To find the pressure at which BiFeO3 (R3c) has a maximum atomic spin moment of 3.985 μB (within 0.004 μB), I ran a series of PBEsol+U calculations in SIESTA 5.4.2. These values refer to structures relaxed beforehand with PBE. Runs are possible at 0, 5, 10, 15 and 20 GPa and at no other settings.

At 10 GPa, the calculation gives 4.007 μB. Because the result is too high and the trend is not yet known, I ran a second calculation at 5 GPa. The result was 4.029 μB. A straight line through the last two runs reaches the target at about 15.0 GPa. The nearest available setting is 15 GPa, which gave 3.986 μB. The result is within the tolerance, which ends the search after three runs.